Among 12 point defects in crystals that contain tellurium, we look for a defect formation energy of 1.603 eV, within 0.100 eV, by computing one candidate at a time with PET-OMat-S+D3(BJ) in UPET 0.3.1. We list the outward shift of the neighbours of all candidates, taken from earlier calculations, in the table below.

| candidate | crystal structure | defect | mean outward shift of neighbours (Å) |
|---|---|---|---|
| ZnCdTeSe | R3m | Cd-on-Zn antisite, cell of 28 atoms | 0.152 |
| Bi5SbTe8Se | Cm | Te-on-Bi antisite (site 4 of 5), cell of 30 atoms | -0.027 |
| Mg3TeSeS | P3m1 | Mg vacancy (next to 1 Se and 3 Te), cell of 53 atoms | -0.315 |
| Sb2Te3 | R-3m | Te-on-Sb antisite, −1% biaxial strain in the (0001) plane, cell of 35 atoms | 0.028 |
| ScSb3Te2Se4 | R3m | Se vacancy (next to 3 Sb and 3 Sc), cell of 29 atoms | 0.006 |
| WMoTeSe3 | P3m1 | Mo vacancy (next to 6 Se), cell of 35 atoms | -0.039 |
| Bi3TeSe2 | P3m1 | Bi vacancy (site 6 of 6), cell of 35 atoms | 0.095 |
| In2HgTe4 | I-4 | In vacancy (site 1 of 2), cell of 34 atoms | -0.807 |
| Mo2TeSe3 | Pmm2 | Te vacancy, cell of 23 atoms | -0.063 |
| Ga4TeSeS2 | P3m1 | Te-on-S antisite (site 1 of 2), cell of 32 atoms | 0.100 |
| Ga2In2TeSe3 | P3m1 | Se vacancy (site 2 of 3), −3% biaxial strain in the (0001) plane, cell of 31 atoms | -0.294 |
| W2MoTeS5 | Cm | S vacancy (site 1 of 5), cell of 26 atoms | 0.002 |

The choice of candidates follows a trend seen in earlier results for point defects in crystals that contain tellurium. In these, a larger outward shift of the neighbours usually comes with a lower defect formation energy.

The first candidate is the S vacancy in W2MoTeS5, whose defect formation energy comes out at 3.336 eV.

This is too high, so we turn to a crystal with a larger outward shift of the neighbours: the Cd-on-Zn antisite in ZnCdTeSe, with an outward shift of the neighbours of 0.152 Å, gives 0.184 eV.

From a straight line through the two most recent results, the target corresponds to an outward shift of the neighbours of about 0.084 Å. The closest remaining crystal is the Bi vacancy in Bi3TeSe2 (0.095 Å), with a result of 1.557 eV.

With this result inside the tolerance, the search identifies this crystal and concludes after three runs.